The question was which biaxial strain in the (001) plane brings the volume per atom of AuPdSn8 (C222) to 24.9 Å³, give or take 0.1 Å³. I answered it with PBEsol runs in CP2K. The calculations can only be done at -2.25, -1.5, -0.75 and 0 %, so those are the values to pick from.

I started at 0 %. That gave 25.6 Å³. We are too high at this point. It is known that stretching a crystal usually gives it more volume. That points to -1.5 %, which gives 25.2 Å³. A straight line through the two latest results hits the target near -2.62 %. The nearest setting is -2.25 %, and there the result was 24.9 Å³. This lies within the tolerance of the target. The search took three runs.